Target: a volume per atom of 9.90 Å³ (tolerance 0.01 Å³) for MoN (NiAs type), to be reached by adjusting the strain along [1-100] under uniaxial stress. Method PBE, code unnamed. Only the settings -4.5, -3, -1.5 and 0 % are available for runs.

The first run, at 0 %, gives 10.06 Å³. The current value is too high. Since stretching a crystal usually gives it more volume, the next run uses -1.5 %, which gives 9.98 Å³. A straight line through the last two runs reaches the target at about -3.0 %. The nearest available setting is -3 %, which gives 9.90 Å³. This matches the target within tolerance. Three runs in total.